Here we have 10 crystals of space group Pmmn, and we want the one whose formation energy is −0.377 eV/atom, give or take 0.090 eV/atom. The formation energy of each candidate gets calculated with SevenNet-l3i5 in SevenNet 0.13.0, one after the other. Here is the mean nearest-neighbour distance for every candidate, taken from earlier calculations:

```
candidate  mean nearest-neighbour distance (Å)
NaTa3O8                                   1.92
TaNbP2                                    2.48
HfTiC2                                    2.21
NiPd                                      2.52
LiTa3O8                                   1.88
TaNi3                                     2.53
BaSrCuO3                                  2.18
HfNbC2                                    2.27
KTa3O8                                    1.95
Ta3AgO8                                   1.93
```

Going by earlier results for crystals of space group Pmmn, those whose mean nearest-neighbour distance is larger mostly have a formation energy that is higher. That steers the next pick. We start with TaNbP2, whose formation energy comes out as −0.691 eV/atom. This undershoots. The search turns to TaNi3, whose mean nearest-neighbour distance is larger at 2.53 Å. The result is −0.384 eV/atom. So the search is over, since this crystal is the one being looked for.